The aim here is to find the thickness of a film with (11-20) faces that gives ZnS (P6_3mc) a minimum direct gap of 2.48 eV, within 0.03 eV. All runs use PBE, in Quantum ESPRESSO. The available runs are limited to 3.8, 5.8, 7.7 and 9.6 Å.

At 5.8 Å, the first run gives 2.63 eV. This is too high. One run does not show which way to go. So a second run is made at 9.6 Å. It gives 2.47 eV. This is within the tolerance. The search ends here.